Here we search 11 crystals that contain oxygen for a maximum instantaneous d-shell moment of 1.11 μB, allowing 0.10 μB either way. Every calculation is a PBEsol+DMFT run in w2dynamics, made for one candidate before moving on. It should be borne in mind that the atomic positions and cell shapes come from a prior relaxation with HSE06. The calculations assume a paramagnet at 600 K.

The table below gives the maximum lasting d-shell moment of each candidate, taken from earlier calculations.

```
candidate   structure  max. lasting moment of a d shell (μB)
Ba2RuBiO6       Fm-3m                                    2.5
La2InFeO6         R-3                                    4.7
MgZrTiO5       Cmc2_1                                    0.0
SrMnSO6          P312                                    3.0
MgTi2O5          Cmcm                                    0.0
La2MnCdO6         R-3                                    3.0
NaFeAs2O6          R3                                    4.7
BaCaAlRuO6      F-43m                                    2.3
La2MgMnO6         R-3                                    2.9
BaY2NiO5         Immm                                    1.8
MgVO3            Cmcm                                    1.0
```

Earlier results for crystals that contain oxygen show that those with a larger maximum lasting d-shell moment mostly have a larger maximum instantaneous d-shell moment. We use this to guide the choice.

1. The first candidate is BaY2NiO5, whose maximum instantaneous d-shell moment comes out at 1.89 μB.
2. Too high, so a smaller maximum lasting d-shell moment is wanted. We take MgVO3 (1.0 μB), which yields 1.58 μB.
3. The result is above the target. The next candidate should have a smaller maximum lasting d-shell moment, and MgZrTiO5, at 0.0 μB, gives 1.17 μB.

So this is the crystal we were seeking, and no further candidates need be examined.